# Searching among crystals of four elements for a target band gap

The aim is to find which of 12 crystals of four elements has a band gap of 2.24 eV, within 0.10 eV. The band gap is calculated for one candidate at a time with LDA in GPAW. The crystal structures had been relaxed with r2SCAN before these calculations. Below, the table lists the mean atomic mass of each candidate, which is already known.

```
candidate            mean atomic mass (u)
BaSr2Zr3O9 (P4/mmm)                  48.7
AlGa2InSb4 (Cm)                      96.0
Ga3InSbP3 (Cm)                       67.3
Sc2In2Sb3F3 (C2)                     74.2
ZrNbRu2Si2 (Pm)                      73.7
Sn4SeSO6 (R3m)                       56.8
Al2GaIn3N6 (P3m1)                    46.0
ZnCdSn4O10 (Amm2)                    50.8
SrAgSF (P4/nmm)                      61.6
BaCaPd4Sb4 (I4/mmm)                 109.0
ZrTi2GeO8 (Cm)                       32.3
HfSiSn2O8 (Cmmm)                     47.7
```

The choice was guided by earlier results for crystals of four elements, among which those with a higher mean atomic mass mostly have a smaller band gap. For the first candidate, AlGa2InSb4, the result is 0.00 eV. Since the value is too low, the next candidate is ZnCdSn4O10, with a lower mean atomic mass of 50.8 u. Its result is 0.68 eV. The result is below the target, so we choose a crystal with a lower mean atomic mass, namely ZrTi2GeO8 (32.3 u). It gives 2.52 eV. This is too high, so a crystal with a higher mean atomic mass is next: HfSiSn2O8, whose mean atomic mass is 47.7 u. It gives 2.20 eV. This is within the tolerance, and the search ended after four runs with this crystal.